**Tuning the band gap of K2SrH2Br2 (P4/mmm) by pressure**

We want the pressure at which K2SrH2Br2 (P4/mmm) has a band gap of 2.232 eV, with a tolerance of 0.020 eV. Each run is an LDA calculation in FLEUR MaX-R8.1. All structures had first been relaxed with r2SCAN+D3(BJ). The properties were then calculated with another method. Runs can be done at 0, 2, 4 and 8 GPa, and at no other setting.

Run 1 is at 2 GPa and gives 2.498 eV. This is too high. One run does not show which direction to go, so a second run is made at 4 GPa. It gives 2.406 eV. A linear estimate from the last two runs puts the target near 7.8 GPa. We use the closest available setting, 8 GPa. It gives 2.242 eV. No further runs are needed, because this value is within the tolerance. In total, the search took three runs.

The runs described in this section appear in the table below, in the order in which they were carried out.

| pressure (GPa) | band gap (eV) |
|---|---|
| 2 | 2.498 |
| 4 | 2.406 |
| 8 | 2.242 |